Calculations with GLLB-SC in GPAW are used to find the pressure at which the minimum direct gap of AlGa2Sb3 (Imm2) comes to 0.9 eV, to within 0.1 eV. All calculations used structures that had previously been relaxed with PBE. Calculations are available only at 0, 1.5, 3, 4.5 and 6 GPa.

At 0 GPa, the starting point, the calculation gives 0.6 eV.

A value that is too low at the very edge of the range leaves only one direction open. Accordingly, 1.5 GPa is tried next, with a result of 0.9 eV. The value is thus close enough to the target of 0.9 eV, and the search concludes.